The search covers 12 films with (110) faces. Its aim is an electron affinity of 3.84 eV, within 0.10 eV. Each step is one calculation with TPSS in VASP. The crystal structures had been relaxed beforehand with r2SCAN.

The band gap of every candidate is known from earlier calculations. It is listed below.

```
candidate	crystal structure	film	band gap (eV)
ZnSe(110)	zinc blende	12.0 Å	1.93
H4BrN(110)	P-43m	14.0 Å	4.06
Na2PtH6(110)	Fm-3m	7.7 Å	4.08
AlP(110)	zinc blende	17.4 Å	1.27
Cd2TeSe(110)	Pmn2_1	8.0 Å	1.17
InN(110)	zinc blende	12.5 Å	0.34
SnO2(110)	rutile	10.1 Å	0.99
LiInO2(110)	I4_1/amd	9.2 Å	1.76
ZnF2(110)	rutile	10.2 Å	3.35
InSb(110)	zinc blende	11.7 Å	0.66
NaI(110)	rock salt	11.3 Å	3.52
ZnO(110)	zinc blende	6.4 Å	1.44
```

Earlier results for films with (110) faces show a trend. Those with a larger band gap mostly have a smaller electron affinity. This guides the choice of candidate.

1. The search starts with ZnO(110). The result is 4.39 eV.
2. This is above the target. The next candidate should have a larger band gap. The choice is ZnSe(110) (1.93 eV), which gives 3.77 eV.

This result meets the target of 3.84 eV. The search ends with this crystal.